Locating a wanted maximum zone-centre phonon frequency without LO shift among crystals of two elements

The search covers 8 crystals of two elements and seeks a maximum zone-centre phonon frequency without LO shift of 112.8 cm⁻¹, within 20.0 cm⁻¹, using PBEsol in VASP 6.6.1 for one candidate after another. Earlier calculations give the volume per atom of each candidate, as the following table lists.

| candidate | structure | volume per atom (Å³) |
|---|---|---|
| YGa3 | Cu3Au type | 18.636 |
| LaP | NiAs type | 27.476 |
| Gd2O3 | P-3m1 | 13.874 |
| Al2O3 | R-3c | 8.564 |
| CO2 | I-42d | 7.640 |
| TaMo3 | Pm-3n | 16.183 |
| InCd3 | Cu3Au type | 22.070 |
| Zr3In | I4/mmm | 21.705 |

Earlier results for crystals of two elements show that those with a larger volume per atom mostly have a lower maximum zone-centre phonon frequency without LO shift. This guides the choice of candidates.

Starting with TaMo3, the search obtains 257.5 cm⁻¹. The result exceeds the target. The search moves to a larger volume per atom and takes YGa3 (18.636 Å³), which gives 211.7 cm⁻¹. A straight line through the last two results reaches the target at a volume per atom near 23.933 Å³. Nearest among those left is InCd3 (22.070 Å³), with a result of 122.9 cm⁻¹. The search ends here, after three runs, with this crystal as the answer.